For CdO (zinc blende), the thickness of a film with (110) faces is sought at which the minimum direct gap comes to 0.55 eV, with a tolerance of 0.04 eV. Each run is a PBE+D3 calculation in SIESTA 5.4.2. Calculations are available only at 3.6, 7.3, 10.9 and 14.6 Å.

At 14.6 Å, the starting point, the value is 0.41 eV.

A value that is too low at the extreme setting of the range leaves only one direction open. The search continued with 7.3 Å and obtained 0.76 eV.

The runs at 7.3 Å and 14.6 Å fall on either side of the target. A run at 10.9 Å, between the two, gives 0.56 eV.

The value falls within the tolerance, which ends the search after three runs.